We look for the biaxial strain in the (0001) plane that brings the mean nearest-neighbour distance of ScGa2InO6 (R3) to 2.0267 Å, allowing a deviation of 0.0020 Å. The runs are PBE calculations carried out in SIESTA. Here the available settings are -1.5, -0.75, 0, +0.75 and +1.5 %, and results exist for no others.

The search opens with a run at −0.75 %, which gives 2.0028 Å. The result up to now is too low. It is known that stretching a crystal usually moves its atoms apart, so the setting should be changed in that sense, and we therefore try 0 %, obtaining 2.0107 Å.

Taking the last two runs as points on a straight line puts the target at roughly +1.52 %. Running at +1.5 %, as near to that as the settings allow, gives 2.0276 Å. The result agrees with 2.0267 Å to within the tolerance, and no further runs are needed.